Finding the biaxial strain in the (10-10) plane that gives ZnGeO3 (R-3) a desired minimum direct gap

At which biaxial strain in the (10-10) plane does the minimum direct gap of ZnGeO3 (R-3) come to 2.273 eV, within a tolerance of 0.008 eV? To answer this, a series of RPBE+D3 calculations was run in VASP 6.6.1. The calculations start from crystal structures that had already been relaxed with PBE. Calculations are available only at -1, -0.5, 0, +0.5 and +1 %, so the answer can be given only in terms of these settings.

Starting at 0 %, the first run returns 2.338 eV. This value is above the target, and to find out which way to proceed a second run is made at −1 %, which gives 2.377 eV. Turning back, since the last step went the wrong way, the next run at +1 % gives 2.217 eV. A linear estimate based on the last two runs puts the target near +0.30 %. Since the closest setting available is +0.5 %, the run is made there, with a result of 2.277 eV. This lies within the tolerance of the target, and the search therefore ends here.